Target volume per atom for HfNi2Si2 (I4/mmm): search over biaxial strain in the (001) plane

This search targets a volume per atom of 13.35 Å³, within 0.02 Å³, for HfNi2Si2 (I4/mmm), varying the biaxial strain in the (001) plane. All runs use PET-OMAD-S in UPET. Runs can be performed at -1, 0, +1 and +2 %, and at no other setting.

The first run, at +2 %, gives 13.47 Å³.

It is known that stretching a crystal usually gives it more volume. As the value was too high, the search moved to 0 %, and the result was 13.26 Å³.

From a straight line through the two latest runs, the target lies at about +0.9 %. The nearest setting available is +1 %. It gives 13.35 Å³.

The deviation from the target is within the tolerance. The search therefore ends.